## Matching a target volume per atom within a set of crystals of space group R-3m that contain phosphorus

Which of 11 crystals of space group R-3m that contain phosphorus has a volume per atom of 14.71 Å³, within 0.40 Å³? To find out, we calculate the volume per atom for one candidate after another with PBE in VASP 6.6.1. Below, each candidate is shown with its mean atomic mass, known beforehand.

```
candidate	mean atomic mass (u)
Ge4P	64.3
Al3P2	28.6
InP2	58.9
Si2P3	29.8
Sc2SbP3	50.8
Li3SiP2	18.5
GaP2	43.9
RbNaP3	40.3
PC2	18.3
AlP2	29.6
ScB2P3	26.6
```

Earlier results for crystals of space group R-3m that contain phosphorus show that those with a higher mean atomic mass mostly have a larger volume per atom, and this guides which candidate to try next.

Starting with PC2, the volume per atom is 10.35 Å³. Because the result is too low, we choose Si2P3 next, whose mean atomic mass of 29.8 u is higher. Its value is 17.14 Å³. The linear estimate from the last two results is a mean atomic mass of about 25.7 u, so we take ScB2P3, whose mean atomic mass of 26.6 u is nearest among those left. It gives 14.69 Å³. This crystal therefore fulfils the search, which ends after three runs.